This search varies the strain along [100] under uniaxial stress for CaZn2Cu3 (Cmmm). The target volume per atom is 15.47 Å³, within 0.02 Å³. Each run is a calculation with r2SCAN in VASP 6.6.1. The choice of setting is limited to -3, -1.5, 0, +1.5 and +3 %.

The search starts at -1.5 %. The result is 15.58 Å³. The value is too high. We know that stretching a crystal usually gives it more volume. So we move to -3 %. The result is 15.48 Å³. This matches 15.47 Å³ within the tolerance. The search stops after two runs.